Search for the strain along [110] under uniaxial stress that gives SiGe (I-4m2) the wanted minimum direct gap

The aim is to find the strain along [110] under uniaxial stress at which SiGe (I-4m2) has a minimum direct gap of 1.032 eV (within 0.010 eV), using G0W0@PBE calculations carried out with VASP 6.6.1. Prior to computing the properties, each structure was relaxed with PBEsol. Runs are restricted to 0, +1, +2 and +3 %.

At +3 %, the initial value is 0.829 eV. At the outermost setting the value already fell short of the target, which leaves settings on one side only. Of these, +1 % is run next, with a result of 0.969 eV.

A straight line through the last two runs reaches the target at about +0.1 %. The nearest available setting is 0 %, which gives 1.032 eV. With this value inside the tolerance, the search is complete.